**Tuning the mean nearest-neighbour distance of SrEuGe4 (I-4m2) by share of Ge replaced by Si**

Target: a mean nearest-neighbour distance of 2.58 Å for SrEuGe4 (I-4m2), within 0.01 Å. Calculations with PBEsol in VASP search over share of Ge replaced by Si. Available settings for runs: 0, 25, 50, 75 and 100 %, and none in between.

The search starts at 50 % and gets 2.63 Å.
That is too high, and one run does not show which way to go. A second run at 25 % gives 2.66 Å.
A straight line through the last two runs reaches the target at about 92 %. The nearest available setting, 100 %, gives 2.58 Å.
The result lies within tolerance, and the search is complete after three runs.